## Solution sheet: lattice parameter a of crystals of space group P4/mmm that contain platinum

Among 10 crystals of space group P4/mmm that contain platinum, which one has a lattice parameter a of 2.846 Å, within 0.040 Å? Calculations with WC in GPAW 26.7.0 check one candidate at a time.

The candidates and their known mean atomic mass are listed here.

| candidate | mean atomic mass (u) |
|---|---|
| Al2PtIr | 110.3 |
| Al2Pt | 83.0 |
| NiPt | 126.9 |
| AgPt | 151.5 |
| AuPt | 196.0 |
| Al3PtRu2 | 79.7 |
| Zr2NiPt | 109.1 |
| NbCo2Pt | 101.5 |
| FeNiPt2 | 126.2 |
| FePt | 125.5 |

The rule for crystals of space group P4/mmm that contain platinum is simple. A higher mean atomic mass mostly comes with a smaller lattice parameter a. So mean atomic mass guides the search.

1. First candidate: Al2Pt. Result: 4.184 Å.
2. This is too high, so we need a higher mean atomic mass. AgPt has 151.5 u. Its result is 2.762 Å.
3. The value is too low. A lower mean atomic mass should help, so we try NiPt (126.9 u). It gives 2.691 Å.
4. NiPt went the wrong way, against the rule of thumb. The mean atomic mass alone does not decide the result. We continue. With the last result too low, Al2PtIr follows (mean atomic mass 110.3 u, which is lower), and it gives 2.881 Å.

The result meets 2.846 Å. This is the crystal we sought, found after four runs.